**Target transverse strain of SiO2 (I-42d) via control of strain along [001] under uniaxial stress**

Objective: find the strain along [001] under uniaxial stress at which the transverse strain of SiO2 (I-42d) reaches −0.55 % within 0.07 %. Each run is a Vashishta calculation in LAMMPS 22 Jul 2025. Runs are available only at the following settings: -2, -1, +1 and +2 %.

The first run is made at −2 % and gives 0.77 %. Because a crystal that is stretched in one direction usually shrinks across it, and the value obtained so far is too high, the search moves to +1 %. This run gives −0.36 %. The change was in the right direction but too small. Continuing to +2 % gives −0.71 %. +1 % and +2 % are neighbouring settings, and the target of −0.55 % lies between their results. Neither result is within the tolerance. The closer one is obtained with +2 %: −0.71 %. Linear interpolation between the two results reaches the target at about +1.5 %.